## Maximum zone-centre phonon frequency without LO shift across crystals that contain germanium and the search for a target value

Among 11 crystals that contain germanium, I looked for one with a maximum zone-centre phonon frequency without LO shift of 436 cm⁻¹ to within 20 cm⁻¹. The calculations were done with PBEsol in GPAW, one candidate at a time.

From earlier calculations, the mean nearest-neighbour distance of each candidate is already known. Here they are:

| candidate | structure | mean nearest-neighbour distance (Å) |
|---|---|---|
| Si2GeSn | P-4m2 | 2.472 |
| Hf2GeSnO8 | Immm | 1.976 |
| ZrGeC2 | P3m1 | 2.034 |
| HfGeO4 | P-4m2 | 1.953 |
| Ba3GeSe4 | P4/mmm | 3.051 |
| ReGe2 | I4/mmm | 2.677 |
| Ti2WGe6 | C222 | 2.627 |
| SiGe2 | I4_1/amd | 2.410 |
| PbGeO3 | cubic perovskite | 2.081 |
| Si3Ge | R3m | 2.366 |
| GeSnTeSe | Cm | 2.828 |

In earlier results for crystals that contain germanium, the ones with a larger mean nearest-neighbour distance were mostly the ones whose maximum zone-centre phonon frequency without LO shift was lower, and that guided the order of the search.

The first calculation, for Ti2WGe6, gave 298 cm⁻¹.

The value is too low, so the next choice was SiGe2, whose mean nearest-neighbour distance is smaller at 2.410 Å. It came out at 400 cm⁻¹.

A linear estimate from the last two results points to a mean nearest-neighbour distance of about 2.333 Å. I took Si3Ge, the nearest of those left with 2.366 Å, and got 491 cm⁻¹.

After three runs, the search has come up empty. Going by the results so far and the rule we used to steer it, the crystal we want should have a mean nearest-neighbour distance between 2.366 Å and 2.410 Å, but none of the remaining candidates falls in that range. The closest we got was SiGe2, at 400 cm⁻¹.